Searching films with (001) faces for a chosen ionisation energy

The search covers 15 films with (001) faces, looking for one with an ionisation energy of 5.75 eV, within 0.10 eV. Each candidate is calculated separately with PBE in GPAW.

Earlier calculations supply one number per candidate, the band gap:

| candidate | crystal structure | film | band gap (eV) |
|---|---|---|---|
| Hf2Ge3O10(001) | – | 7 Å, Hf at the surface | 1.381 |
| MgZnO2(001) | I4_1/amd | 8.6 Å | 1.302 |
| AlGaS3(001) | C2/m | 6.9 Å | 1.874 |
| Si3Ge(001) | Cmcm | 7.8 Å, H-capped | 1.243 |
| SiSn(001) | Pmma | 6.1 Å, H-capped | 1.037 |
| SnF2(001) | P4_12_12 | 19.3 Å | 3.302 |
| Na3AsS4(001) | P-42_1c | 10.8 Å | 1.819 |
| Rb3B3H8F4(001) | – | 10 Å, F at the surface | 5.250 |
| BaSrTe2(001) | – | 13 Å, Ba at the surface | 1.607 |
| RbBH4(001) | F-43m | 17.4 Å | 5.652 |
| RbKH2(001) | – | 11 Å, Rb at the surface | 2.407 |
| In2AsP(001) | P2_13 | 3.7 Å | 1.777 |
| SrMoO4(001) | I4_1/a | 6.1 Å | 3.742 |
| KI(001) | – | 8 Å, K at the surface | 3.755 |
| ZrHfO4(001) | P2_1 | 15.9 Å | 2.695 |

Among films with (001) faces, a larger band gap has mostly gone with a higher ionisation energy in earlier results, and the search uses this to pick candidates.

1. The search starts with RbBH4(001), whose ionisation energy turns out to be 6.54 eV.
2. The result lies above the target. We move to a crystal with a smaller band gap, Rb3B3H8F4(001) (5.250 eV), and get 6.30 eV.
3. The value is above the target, so the next choice is KI(001), with a smaller band gap of 3.755 eV, and it gives 5.72 eV.

That is close enough to the target to end the search, after three runs, with this crystal.